# Which thickness of a film with (100) faces gives GaAlN2 (Pmn2_1) the wanted electron affinity

Runs with HSE06@PBE in GPAW 26.7.0 were used to locate the thickness of a film with (100) faces at which the electron affinity of GaAlN2 (Pmn2_1) equals 3.548 eV to within 0.020 eV. The crystal structures were relaxed with PBE beforehand, and these calculations use those geometries. The set of possible settings is fixed: 4.8, 6.3, 7.9 and 9.5 Å.

The first run is at 9.5 Å and gives 3.175 eV. The first result, taken at the outermost setting, was under the target. The search can only move one way from there, so 7.9 Å followed, giving 3.247 eV. The change was in the right direction but fell short, so I continued to 4.8 Å, which gives 3.559 eV. That meets the target within the tolerance, and the search ends there.